We search for the biaxial strain in the (100) plane that brings the minimum direct gap of VAgSeO5 (Pbcm) to 0.383 eV ± 0.005 eV. All runs use PBEsol in VASP. Only the settings -1.5, -0.75, 0, +0.75 and +1.5 % can be used.

We start at −0.75 %. The result is 0.438 eV. Too high. A second run at −1.5 % is needed to see the trend. It gives 0.473 eV. A linear estimate from the last two runs puts the target near +0.43 %. We run at +0.75 %, the closest setting, and get 0.386 eV. This value is within the tolerance of the target. The search took three runs in total.